We look for the thickness of a hydrogen-capped film with (111) faces at which C (diamond) has a minimum direct gap of 2.82 eV. A result within 0.01 eV of this counts as a match. All runs use LDA in ABINIT. These calculations did not relax the structures themselves. The structures had already been relaxed with PBEsol. It helps to know from the start that runs are possible only at 4.1, 6.2, 8.2 and 10.3 Å and at no setting in between.

Our first calculation is at 4.1 Å, and the result is 3.03 eV. With 8.2 Å, the next run gives 2.86 eV. We chose this setting because the first run, made at one end of the range, gave a value that was too high, which leaves only the settings on one side. The value moved toward the target without reaching it. The next run goes further, to 10.3 Å, and gives 2.82 eV. This is within the tolerance, so we stop. In total the search needed three runs.